# Finding a crystal with a given ionisation energy among films that contain sulfur

The task: among 15 films that contain sulfur, find one with an ionisation energy of 6.09 eV, give or take 0.06 eV. Each candidate is calculated separately with LDA, using SIESTA 5.4.2. Before these calculations, the crystal structures had been relaxed with PBEsol.

For each candidate, the band gap is known from earlier calculations and is shown in the table.

```
candidate	crystal structure	film	band gap (eV)
ZnHgS2(11-20)	P3m1	5.9 Å	2.1
Sn5Se4S(11-20)	R-3m	8.4 Å	0.7
Zn3SeS2(11-20)	R3m	5.8 Å	2.8
Li2ScBiS4(010)	C2/m	5.7 Å	0.6
LiGaS2(11-20)	P3m1	11.4 Å	1.5
PtTeS(11-20)	P3m1	3.8 Å	0.7
WPbS4(001)	I4_1/a	15.5 Å	0.7
BiS2(001)	C2/m	22.0 Å	0.9
Zn2TeS(11-20)	R3m	6.1 Å	1.8
Ge2TeS(010)	Cm	6.0 Å	0.6
Na2SO4(010)	Fddd	7.3 Å	4.2
Hg4TeSeS2(010)	Cm	6.5 Å	1.1
Zn4CdS5(11-20)	R3m	3.8 Å	3.0
GaCuS2(11-20)	P3m1	7.5 Å	1.2
Na2PS3(110)	C2/m	16.7 Å	2.7
```

For films that contain sulfur, earlier results show the band gap and the ionisation energy mostly rising together, so a larger band gap suggests a higher ionisation energy. That guides our choice. Starting with Na2SO4(010), we get 6.41 eV. Since the result exceeds the target, the next candidate has a smaller band gap. This is Zn4CdS5(11-20) (3.0 eV), which gives 6.44 eV. This time the rule of thumb failed: Zn4CdS5(11-20) took us further from the target. The band gap alone does not decide the outcome. Since the result exceeds the target, the next candidate has a smaller band gap. This is ZnHgS2(11-20) (2.1 eV), which gives 5.97 eV. A linear estimate from the last two results suggests a band gap of roughly 2.3 eV. We take Na2PS3(110), whose band gap of 2.7 eV is nearest, and get 4.82 eV. The result for Na2PS3(110) moved away from the target, against the rule of thumb. So the band gap is not all that counts here. Being below the target, the result points to a larger band gap. For Zn3SeS2(11-20) (band gap 2.8 eV), the calculation gave 6.14 eV. So this crystal is the one we were looking for.